# Steering the uniaxial stress of Al2Au (antifluorite) with the strain along [001] under uniaxial stress

The uniaxial stress of Al2Au (antifluorite) should come to 1.006 GPa, within 0.100 GPa. The question is which strain along [001] under uniaxial stress achieves this, and PBE+D3(BJ) calculations in GPAW settle it. Runs were possible at a fixed set of values, namely -1.6, -0.8, +0.8 and +1.6 %.

The first run, at +0.8 %, gives 0.527 GPa. The result is too low. Basic physics says that more stretching needs more tensile stress. This makes +1.6 % the sensible next setting. It returns 1.036 GPa. That counts as a match for 1.006 GPa. The search stops after two runs. By interpolation, the value would hit 1.006 GPa exactly at roughly +1.553 %.